The pressure of Be (hcp) depends on the biaxial strain in the plane normal to [001]. We look for the biaxial strain in the plane normal to [001] at which it equals 2.1 GPa, within 0.5 GPa. All runs use PBEsol in the unnamed code. Only the settings -3, -2, -1.5, -1, -0.5, +0.5, +1, +1.5, +2, +2.5 and +3 % are available for the calculations.

A first calculation at +0.5 % yields -1.1 GPa. We have a value that is too low. It is known that stretching a crystal lowers the pressure in it. That points the search toward -3 %. With -3 % we obtain 8.0 GPa. A linear estimate from the last two runs gives about -0.73 %. The nearest setting we can use is -0.5 %. There the value is 1.2 GPa. We draw a straight line through the last two results. It meets the target near -0.83 %. We run at -1 %, the closest setting, and get 2.4 GPa. The value matches the target within the tolerance. The search is complete after four runs.